Search among crystals that contain oxygen for a prescribed minimum direct gap

Which of 13 crystals that contain oxygen has a minimum direct gap of 4.7 eV within 0.2 eV? To answer this, the minimum direct gap was calculated candidate by candidate using PBE in Quantum ESPRESSO 7.5. The candidates and their formation energies, as obtained in earlier calculations, are as follows.

| candidate | structure | formation energy (eV/atom) |
|---|---|---|
| Li2TaSbO6 | P4/m | -2.0257 |
| Ti2Sn3O10 | P-42_1m | -2.1282 |
| Ba2ScTaO6 | P4/mmm | -3.1313 |
| BaSrTeO | P4/mmm | -1.7078 |
| LaTaPb2O6 | Pmm2 | -2.2473 |
| La3ScO6 | R-3 | -3.4367 |
| GeO2 | P6_3/mmc | -1.4704 |
| La5YO9 | P3m1 | -3.4085 |
| HfO2 | C2/m | -3.5041 |
| GeSn3O8 | Cm | -1.4013 |
| Mg2Sn3O8 | P6_3mc | -1.8759 |
| MgTeO | R3 | -1.2084 |
| TiSO5 | Pnma | -2.0417 |

Earlier results for crystals that contain oxygen show that those with a higher formation energy mostly have a smaller minimum direct gap. This trend guided the choice of candidates.

Starting with HfO2, the minimum direct gap comes out as 5.2 eV. This is above the target, so a crystal with a higher formation energy was chosen next: Ba2ScTaO6, whose formation energy is -3.1313 eV/atom. It gives 1.3 eV. The linear estimate from the last two results is a formation energy of about -3.4563 eV/atom. The closest remaining candidate is La3ScO6, with -3.4367 eV/atom, and it yields 4.1 eV. The search ended without a match. From the results obtained and the selection rule, the target crystal is expected to have a formation energy between -3.5041 eV/atom and -3.4367 eV/atom, but none of the untried candidates falls in this interval. The closest value was obtained for HfO2, at 5.2 eV.